Among 11 sodium-doped crystals, the aim was to find one whose maximum gap near the Fermi level is 1.965 eV, give or take 0.200 eV. Each candidate was calculated in turn with r2SCAN+D3(BJ), using the unnamed code.

For each candidate, the distance to the site's neighbours is known from earlier work, and I've listed it below.

| candidate | crystal structure | defect | mean distance to neighbours (Å) |
|---|---|---|---|
| Ta2O5 | Cmmm | Na-doped, cell of 28 atoms | 2.3022 |
| Mg2PN3 | Cmc2_1 | Na-doped, cell of 48 atoms | 2.2602 |
| LiTaO3 | R3c | Na-doped, cell of 40 atoms | 2.2900 |
| SrCaTi2O6 | I-42m | Na-doped, cell of 40 atoms | 2.7468 |
| VAg3Te4 | P-43m | Na-doped, cell of 32 atoms | 2.8953 |
| ZnS | wurtzite | Na-doped, cell of 36 atoms | 2.5547 |
| MgGeO3 | R-3 | Na-doped, cell of 40 atoms | 2.2147 |
| SnSe2 | CdI2 type | Na-doped, cell of 27 atoms | 2.8996 |
| Ca2Nb2O7 | Fd-3m | Na-doped, cell of 44 atoms | 2.3398 |
| InSe | P6_3/mmc | Na-doped, cell of 32 atoms | 3.0608 |
| ZnTe | wurtzite | Na-doped, cell of 36 atoms | 2.8587 |

Past results for sodium-doped crystals show the distance to the site's neighbours and maximum gap near the Fermi level moving in opposite directions for the most part, with a larger distance to the site's neighbours generally meaning a smaller maximum gap near the Fermi level. That shaped the order of the search. The search began with Na-doped ZnS, giving 2.803 eV. Too high, so I moved to a crystal with a larger distance to the site's neighbours, namely Na-doped SrCaTi2O6 (2.7468 Å), which gave 2.651 eV. Being above the target, this pointed towards a larger distance to the site's neighbours, so I took Na-doped VAg3Te4 next, with a distance to the site's neighbours of 2.8953 Å, and got 0.542 eV. Drawing a straight line through the two latest results gives about 2.7951 Å for the distance to the site's neighbours. Na-doped ZnTe, at 2.8587 Å, is the nearest of the remaining crystals, and its result was 1.838 eV. So this is the crystal in question, and the search ended after four runs.